We searched 14 crystals that contain chlorine for one with a formation energy of −1.96 eV/atom, within 0.06 eV/atom, computing the formation energy of each candidate in turn with PBEsol in Quantum ESPRESSO 7.5. The volume per atom of every candidate is available from earlier calculations and is collected here.

<table>
<tr><th>candidate</th><th>structure</th><th>volume per atom (Å³)</th></tr>
<tr><td>NaClO4</td><td>Cmcm</td><td>13.686</td></tr>
<tr><td>Sr3SbCl3</td><td>Pm-3m</td><td>34.193</td></tr>
<tr><td>PbClF</td><td>P4/nmm</td><td>19.772</td></tr>
<tr><td>Na2HCl</td><td>R-3m</td><td>18.344</td></tr>
<tr><td>CsScCl4</td><td>P4_2/nmc</td><td>37.249</td></tr>
<tr><td>Na2TiCl6</td><td>Fm-3m</td><td>23.837</td></tr>
<tr><td>Rb2SnCl6</td><td>Fm-3m</td><td>28.577</td></tr>
<tr><td>Rb2WCl6</td><td>Fm-3m</td><td>26.447</td></tr>
<tr><td>CsAgClF</td><td>P4/mmm</td><td>28.867</td></tr>
<tr><td>Ca2SbCl</td><td>P3m1</td><td>32.985</td></tr>
<tr><td>ScV2N2Cl</td><td>P-6m2</td><td>11.889</td></tr>
<tr><td>Cs2WCl6</td><td>Fm-3m</td><td>28.754</td></tr>
<tr><td>NiAgPCl</td><td>R3m</td><td>16.343</td></tr>
<tr><td>Cu2Ag3Cl5</td><td>C2/m</td><td>21.172</td></tr>
</table>

The choice is guided by earlier results for crystals that contain chlorine, in which a larger volume per atom mostly came with a lower formation energy.

For PbClF, the first candidate, the formation energy is −1.83 eV/atom.

Too high, so a larger volume per atom was needed next. Cu2Ag3Cl5, with a volume per atom of 21.172 Å³, yields −0.40 eV/atom.

The result for Cu2Ag3Cl5 moved away from the target, against the rule of thumb, so the volume per atom is clearly not all that counts. We continued the search nonetheless. Since the result is too high, we chose CsScCl4, whose volume per atom is larger at 37.249 Å³, and obtained −2.10 eV/atom.

Joining the last two results by a straight line suggests a volume per atom of roughly 35.925 Å³. The closest remaining candidate is Sr3SbCl3, at 34.193 Å³, which yields −1.97 eV/atom.

The target, −1.96 eV/atom, is thus matched within the tolerance, and the search ends with this crystal after four runs.